# Adjustment of biaxial strain in the (0001) plane to reach the required mean nearest-neighbour distance of PbSb2O6 (P-31m)

This memo records a search for the biaxial strain in the (0001) plane at which PbSb2O6 (P-31m) has a mean nearest-neighbour distance of 2.079 Å, within 0.001 Å, using PBEsol in GPAW 26.7.0. Runs are available only at the following settings: -1, 0, +1 and +2 %.

The first run, at 0 %, gives 2.063 Å.

Status: too low. Because stretching a crystal usually moves its atoms apart, the search moves to +1 %, which yields 2.070 Å.

By a linear estimate, the target lies at about +2.3 %. Running at the nearest available setting, +2 %, gives 2.079 Å.

The target of 2.079 Å is met within tolerance, and the search stops here.